Finding the biaxial strain in the (100) plane that gives HfTi3O8 (C222) a chosen density

Target: a density of 4.99 g/cm³ for HfTi3O8 (C222), within 0.01 g/cm³. The setting to vary is the biaxial strain in the (100) plane. All runs use CHGNet 0.3.0 in the chgnet package. Only -3, -1.5, 0, +1.5 and +3 % can be used. Other settings are not available for runs.

First run: at 0 %, the value is 5.05 g/cm³. So far the result is too high. Since stretching a crystal usually lowers its density, the search moves to +3 %. That run gives 4.94 g/cm³. The last two runs define a straight line. It meets the target near +1.6 %. The run is made at +1.5 %, the nearest setting, and gives 4.99 g/cm³. This lies within the tolerance. The search took three runs.